# Looking through crystals of space group P4/mmm for a given mean nearest-neighbour distance

Which of 12 crystals of space group P4/mmm has a mean nearest-neighbour distance of 2.0964 Å, within 0.0300 Å? We calculate the mean nearest-neighbour distance for one candidate at a time with PET-OMat-S in UPET 0.3.1.

For every candidate we already know the mean atomic mass, given in the following table.

| candidate | mean atomic mass (u) |
|---|---|
| CrFePt2 | 125 |
| Ce2AlRuO6 | 50 |
| K2TaNbO6 | 45 |
| LiCu4Bi2P | 89 |
| Ca2TiVO6 | 27 |
| TiAlCu2 | 50 |
| Mg2CdPI3 | 82 |
| TaNb3Co12 | 73 |
| NiCu3 | 62 |
| TiAlC2 | 25 |
| Cd2TeSe | 108 |
| RuSi2 | 52 |

To choose the next candidate, we rely on a trend seen in earlier results for crystals of space group P4/mmm: a higher mean atomic mass mostly comes with a larger mean nearest-neighbour distance. The first candidate is Cd2TeSe, and its mean nearest-neighbour distance comes out as 2.9695 Å. Too high, so we move to a lower mean atomic mass and try Ca2TiVO6 (27 u). Its result is 2.0876 Å. This crystal meets the target of 2.0964 Å within the tolerance, which ends the search after two runs.